### Finding the biaxial strain in the (0001) plane that sets the density of NaScO2 (R-3m)

The target is a density of 3.56 g/cm³ for NaScO2 (R-3m), with a tolerance of 0.01 g/cm³. The biaxial strain in the (0001) plane is varied, and each setting is calculated with PBE in GPAW 26.7.0. Only the values -1.5, 0, +1.5 and +3 % can be sampled in the calculations.

At +3 %, the first run gives 3.31 g/cm³. The value so far is too low. We know that stretching a crystal usually lowers its density. The next run therefore used 0 %. It gave 3.47 g/cm³. The last two runs, joined by a straight line, point to about -1.7 %. At -1.5 %, the nearest available setting, the result is 3.55 g/cm³. This is within the tolerance of the target. The search ends here.

The runs are collected in the table that follows, in the order they were carried out.

| strain (%) | density (g/cm³) |
|---|---|
| 3 | 3.31 |
| 0 | 3.47 |
| -1.5 | 3.55 |